For Cu3AsSe4 (I-42m), the aim is to find the pressure at which the density comes to 5.925 g/cm³, within 0.020 g/cm³, using LDA calculations in GPAW. Only the settings 0, 1.5, 3 and 6 GPa were available for the runs.

The first run, at 6 GPa, gives 6.309 g/cm³. It is known that pressure raises the density. With the present value too high, the next run therefore uses 3 GPa, which yields 6.122 g/cm³.

From a straight line through the last two points, about -0.2 GPa should reach the target. Running at the nearest setting, 0 GPa, gives 5.912 g/cm³. Since this result is close enough to the target of 5.925 g/cm³, the search ends.